Which of 9 crystals of space group C222 has a formation energy of -0.09 eV/atom, within 0.02 eV/atom? We calculate the formation energy with SevenNet-l3i5 in SevenNet, one candidate at a time.

Earlier calculations give the mean nearest-neighbour distance of each candidate, as the following table lists.

\begin{tabular}{lr}
\hline
candidate & mean nearest-neighbour distance (Å) \\
\hline
YCoNi3B & 2.2452 \\
Ti3NbSi8 & 2.5477 \\
Cr2MoGe6 & 2.5857 \\
NiPdSn8 & 2.7540 \\
AlPd2Ge & 2.5642 \\
Cr2MoSn6 & 2.9263 \\
Ta2NbSi6 & 2.5844 \\
CoAuSn8 & 2.7142 \\
Cr2MoSi6 & 2.4746 \\
\hline
\end{tabular}

Earlier results for crystals of space group C222 show that those with a larger mean nearest-neighbour distance mostly have a higher formation energy. This guides the choice of candidates. We begin with Cr2MoSi6, which gives -0.40 eV/atom. Since the result falls short of the target, the next candidate has a larger mean nearest-neighbour distance. We take CoAuSn8 (2.7142 Å) and find -0.09 eV/atom. The search ends with CoAuSn8, whose value of -0.09 eV/atom matches the target.